The biaxial strain in the (111) plane at which the magnetocrystalline anisotropy per volume of AlFe3 (Fm-3m) reaches 0.013 MJ/m³ within 0.040 MJ/m³ is sought. It is determined by PBEsol calculations with the unnamed plane-wave code. The settings available for runs are limited to -2, -1, 0, +1 and +2 %.

At +1 %, a value of -0.209 MJ/m³ is obtained. This is too low, and the direction is not yet known, so a second run is made at −1 %. It gives 0.190 MJ/m³. A straight line through the last two runs reaches the target at about −0.1 %. The nearest available setting is 0 %, which gives 0.000 MJ/m³. With this, 0.013 MJ/m³ is matched within the tolerance after three runs, and the search is closed.